For ZrTi3O8 (C222), we want to find the biaxial strain in the (010) plane at which the minimum direct gap comes to 2.16 eV, within 0.02 eV. We answer this with calculations using PBE in ABINIT 10.8.3. It helps to know from the start that runs are possible only at -1.5, 0, +1.5 and +3 % and at no setting in between.

We begin at 0 %. This first run gives 2.30 eV.

This is too high. From one run alone we cannot tell which way to move, so a second run is made at +1.5 %. It gives 2.16 eV.

That result lies within the tolerance, and we can stop here. The search took two runs.